We look for the biaxial strain in the (0001) plane at which CdSnO3 (R32) has a mean nearest-neighbour distance of 2.1397 Å, within 0.0020 Å, and run MACE-MPA-0 calculations in MACE to find it. We can run the calculations only at -3, -1.5, 0, +1.5 and +3 %.

We begin with 0 %, which gives 2.1328 Å.

With the value too low, we turn to +1.5 %, because stretching a crystal usually moves its atoms apart. This run gives 2.1437 Å. Our runs at 0 % and +1.5 % enclose 2.1397 Å, but both miss it by more than the tolerance, and no setting lies between them. We therefore report +1.5 % as the closest, with 2.1437 Å. A linear estimate places 2.1397 Å at about +0.9 %.